## Which strain along [0001] under uniaxial stress gives Si4Ge (R3m) the volume per atom we want

What strain along [0001] under uniaxial stress puts the volume per atom of Si4Ge (R3m) at 20.776 Å³? Within 0.020 Å³ is good enough. We try settings one by one with Tersoff in LAMMPS 22 Jul 2025. Runs are possible at 0, +1, +2 and +3 %. That's the full list.

The first run is at 0 %, and it gives 20.518 Å³. Right now we are too low. Here is the physics: stretching a crystal usually gives it more volume. That points to +1 %. The result is 20.641 Å³. Draw a straight line through the last two runs. It hits the target at about +2.1 %. The nearest setting we can use is +2 %. There we get 20.765 Å³. This one is within the tolerance. So we are finished. It took three runs.